At what pressure does LiCoO2 (R-3m) reach an elastic constant C13 of 135 GPa, to within 3 GPa? I run PBEsol calculations in VASP to answer that. Keep in mind that the setup allows 0, 5, 10 and 15 GPa and nothing else.

The first run, at 0 GPa, gives 76 GPa. A value below the target came from the very first run, which used an extreme setting. Only the settings on the opposite side are left, and 5 GPa is tried next, giving 97 GPa. A straight line through the last two results points to about 14.0 GPa. I run 15 GPa, the closest setting available, and it gives 136 GPa. It falls within the tolerance, which ends the search after three runs.